# Locating a wanted formation energy among crystals that contain boron

Here the question is which of 10 crystals that contain boron reaches a formation energy of −0.47 eV/atom, within 0.04 eV/atom. We answer it by calculating one candidate after another with PBEsol in VASP.

The following table reports the mean nearest-neighbour distance of each candidate as known from earlier calculations.

\begin{tabular}{lrr}
\hline
candidate & structure & mean nearest-neighbour distance (Å) \\
\hline
Ga3InBAs5 & R3m & 2.36 \\
Lu2AlGaB8 & Amm2 & 1.95 \\
Fe3CoB4 & Pm & 1.95 \\
CrB4 & Immm & 1.80 \\
Al4InBN6 & P3m1 & 1.83 \\
FeNi3B4 & Cm & 1.93 \\
CeNi2B2C & I4/mmm & 1.86 \\
Al3GaB2Sb6 & P31m & 2.44 \\
ScBN2 & C2/m & 1.65 \\
ScCoBC & P4mm & 1.82 \\
\hline
\end{tabular}

Earlier results for crystals that contain boron show that those with a larger mean nearest-neighbour distance mostly have a higher formation energy, and this guides the choice of the next candidate. The first candidate is FeNi3B4, and its formation energy is −0.36 eV/atom. The value lies above the target, and Al4InBN6, with a smaller mean nearest-neighbour distance of 1.83 Å, comes next. The calculation yields −0.97 eV/atom. The value lies below the target, and CeNi2B2C, with a larger mean nearest-neighbour distance of 1.86 Å, comes next. The calculation yields −0.50 eV/atom. This crystal fits the target of −0.47 eV/atom, and the search concludes after three runs in total.